Finding a crystal with a set effective hole mass among crystals that contain zinc

Among 15 crystals that contain zinc, one with an effective hole mass of 0.93 mₑ is sought. The tolerance is 0.05 mₑ. Calculations use PBE in CP2K and cover one candidate per run.

Known values of the band gap from earlier calculations are listed for all candidates.

```
candidate           band gap (eV)
ZnAlInS4 (R3m)              1.218
ZnCdSe2 (P-4m2)             0.668
Mg3Zn4CdTe8 (Pm)            1.205
MnZn4S5 (P6_3mc)            0.674
Zn3Cd4Se7 (Imm2)            0.574
Sr3ZnPtO6 (R-3c)            2.440
Zn4HgS5 (R3m)               0.822
ZnCd2Se3 (I-4m2)            0.587
Li2Zn2AsP (P-4m2)           0.925
Zn3CdTe2SeS (Pmm2)          0.667
ZnSiBi2O6 (R3)              2.794
Mg2Zn3CdO6 (Cm)             1.073
MgZnSe2 (P3m1)              1.516
CaZn3O4 (R3m)               1.020
Ca2MgZn2O5 (R3m)            1.466
```

Among crystals that contain zinc, a larger band gap mostly goes with a larger effective hole mass. Earlier results show this. The search uses it as a guide.

The first candidate is Zn4HgS5. Its effective hole mass comes out as 0.46 mₑ. The last result is too low. A crystal with a larger band gap is next. This is Ca2MgZn2O5, with a band gap of 1.466 eV. It gives 0.96 mₑ. This crystal is the one sought. The search ends after two runs.